Our goal here is a band gap of 0.870 eV for Sb2Se3 (Pnma), within 0.020 eV. We vary the share of Se replaced by S and calculate each setting with PBE+D3(BJ) in VASP. Here the calculations cover 16.7, 58.3, 91.7 and 100 % and no other settings.

At 100 %, our first calculation gives 1.203 eV.

Starting at an end of the range, we get a value that is too high. That leaves one direction to search in. 58.3 % comes next and gives 0.879 eV.

That is within the tolerance, so we stop here after two runs.